The question is at which biaxial strain in the (010) plane the volume per atom of TiPO4 (Cmcm) reaches 10.67 Å³, within 0.01 Å³. Calculations with PBEsol in SIESTA answer it. No runs can be made at settings other than -1, -0.5, 0, +0.5 and +1 %.

A first run at 0 % gives 10.61 Å³. The last result was too low. It follows from physics that stretching a crystal usually gives it more volume. The search accordingly proceeds to +1 %. The run gives 10.73 Å³. The last two results define a straight line. It meets the target near +0.50 %. The next run is at +0.5 %, the nearest available setting, and gives 10.67 Å³. The tolerance is met. The search concludes with three runs in total.